Using VASP with PBEsol, the longitudinal speed of sound is calculated for one of 9 crystals of space group F-43m after another, until one comes within 0.20 km/s of 5.37 km/s. Earlier calculations already give the mean nearest-neighbour distance for every candidate, as listed here.

| candidate | mean nearest-neighbour distance (Å) |
|---|---|
| TiSi5N8 | 1.85 |
| RbKPtCl6 | 2.57 |
| BaSrScTaO6 | 2.18 |
| Li4ZnCdCl8 | 2.41 |
| SiSn6O8 | 1.95 |
| CsRbZrI6 | 3.12 |
| CsKSnCl6 | 2.70 |
| PtTeS | 2.48 |
| BaSrZrTiO6 | 2.16 |

Among crystals of space group F-43m, a larger mean nearest-neighbour distance has mostly gone with a lower longitudinal speed of sound in earlier results. That is a useful guide for picking the next candidate.

Starting with CsRbZrI6, the calculation gives 2.02 km/s.

That is below the target. Next comes CsKSnCl6, with a smaller mean nearest-neighbour distance of 2.70 Å, and it gives 2.58 km/s.

Since the result is below the target, a crystal with a smaller mean nearest-neighbour distance comes next. Li4ZnCdCl8, at 2.41 Å, gives 4.21 km/s.

The last two results, joined by a straight line, suggest a mean nearest-neighbour distance of about 2.20 Å. Next is therefore BaSrScTaO6, at 2.18 Å, the nearest remaining candidate, giving 6.65 km/s.

Here the search comes to an end. Going by the rule that guided it and the results in hand, the crystal being sought would have a mean nearest-neighbour distance between 2.18 Å and 2.41 Å. None of the candidates still untried falls there. For reference, the closest result was 4.21 km/s, obtained for Li4ZnCdCl8.